# Finding the strain along [001] under uniaxial stress that gives BeS (zinc blende) the right volume per atom

The question is which strain along [001] under uniaxial stress gives BeS (zinc blende) a volume per atom of 14.565 Å³, within a tolerance of 0.009 Å³. Each step is a calculation with r2SCAN, carried out in VASP 6.6.1. Runs are available at -1.5, -0.75, 0, +0.75 and +1.5 % and at no other settings.

The search begins at -0.75 %, where the result is 14.415 Å³. It is known that stretching a crystal usually gives it more volume. Since the value found so far is too low, the search shifts accordingly to +0.75 %, where the result is 14.510 Å³. A straight line through the last two runs reaches the target at about +1.62 %. The nearest available setting is +1.5 %, which gives 14.559 Å³. This settles the question: at +1.5 % the value comes to 14.559 Å³, within range of 14.565 Å³, and it took three runs to get there.